For SiO2 (rutile), the thickness of a film with (001) faces is varied until the minimum direct gap reaches 3.201 eV within 0.010 eV, with each run calculated by r2SCAN+rVV10 in VASP. The crystal structures had been relaxed with r2SCAN before these calculations. At settings other than 4, 6.7, 9.4 and 12.1 Å, no runs could be done.

The search begins at 4 Å, and the result there is 3.028 eV.

With the first run at the limit of the range and its value too low, only the settings on the far side were left to try. 9.4 Å came next and gave 3.286 eV.

With the target between the values at 4 Å and 9.4 Å, the next setting is 6.7 Å, which gives 3.207 eV.

The difference from the target is within the tolerance, and the search was complete after three runs.

The runs described so far are summarised below in the order in which they were made.

| thickness (Å) | minimum direct gap (eV) |
|---|---|
| 4 | 3.028 |
| 9.4 | 3.286 |
| 6.7 | 3.207 |